Goal: a formation energy of -2.45 eV/atom (tolerance 0.10 eV/atom) among 14 crystals that contain lanthanum. Method: PBEsol in Quantum ESPRESSO, one candidate per run.

Below, each candidate is shown with its mean atomic mass, known in advance.

```
candidate              mean atomic mass (u)
La2Zn6Ge2Sn (Amm2)                       85
Ba2La2CdO6 (I4/mmm)                      69
La3Sc3Tl2C2 (P-4m2)                      98
La3In4Ge (I4/mcm)                       119
LaPdPb2 (P4/mmm)                        165
LaScInBiO6 (Pm)                          60
LiLaTiNbO6 (F-43m)                       38
LiLaF4 (P-6m2)                           37
La6Ag2SiGeS14 (P3)                       67
LaZnTl (P6_3/mmc)                       136
La4Te2S3O (C222)                         92
LaIr2Si2 (P4/nmm)                       116
LaPtSb (half-Heusler)                   152
La5AsN4 (C2/m)                           83
```

Among crystals that contain lanthanum, earlier results indicate that a higher mean atomic mass usually comes with a higher formation energy. This tells me which candidate to try.

1. My first calculation was for La6Ag2SiGeS14. It gave -1.63 eV/atom.
2. The result is above the target. Next came LiLaF4, with a lower mean atomic mass of 37 u, which gave -3.50 eV/atom.
3. From a straight line through the last two results, the target lies at a mean atomic mass of about 54 u. The run for LaScInBiO6, the nearest remaining candidate at 60 u, gave -2.36 eV/atom.

That matches the target of -2.45 eV/atom within the tolerance, so this is the crystal I was after.